# Identification of a crystal with a prescribed maximum zone-centre phonon frequency without LO shift among crystals of space group Immm that contain selenium

A maximum zone-centre phonon frequency without LO shift of 134.24 cm⁻¹, within 3.00 cm⁻¹, is sought among 8 crystals of space group Immm that contain selenium. For this purpose, the candidates are calculated individually with UPET at the PET-MAD-S 1.6 level. The candidates are listed below together with their bulk modulus, taken from earlier calculations.

| candidate | bulk modulus (GPa) |
|---|---|
| GaIn2Te2Se | 43 |
| Hg2PbTeSe2 | 49 |
| Cd7Se5S2 | 69 |
| Sn3Se2S | 51 |
| Pb5Se4S | 49 |
| GaIn2Se3 | 45 |
| MgHg2TeSe2 | 55 |
| Cd5Se4S | 67 |

In earlier results for crystals of space group Immm that contain selenium, the bulk modulus and the maximum zone-centre phonon frequency without LO shift mostly increase together. This relation, limited to crystals of space group Immm that contain selenium, served as a guide in the search.

The calculation for GaIn2Se3, chosen as the first candidate, gives 142.89 cm⁻¹. With the result above the target, GaIn2Te2Se is selected next for its lower bulk modulus of 43 GPa. This yields 134.17 cm⁻¹. This crystal is thus the one sought, and no further candidates were calculated. In total, two runs were made.